Sought: the biaxial strain in the (001) plane at which MgZn3O4 (Cm) has a density of 4.616 g/cm³, within 0.009 g/cm³. Calculations with PBE in VASP. Runs are possible only at 0, +1.5, +3 and +4.5 %.

The first run, at 0 %, gives 4.784 g/cm³. It is known that stretching a crystal usually lowers its density. With the value too high, this favours +1.5 %, which gives 4.721 g/cm³. A straight line through the last two results points to about +4.0 %. The nearest setting, +4.5 %, gives 4.613 g/cm³. The search is complete after three runs, as this result lies within tolerance.

Runs in chronological order:

```
strain (%)  density (g/cm³)
0                     4.784
1.5                   4.721
4.5                   4.613
```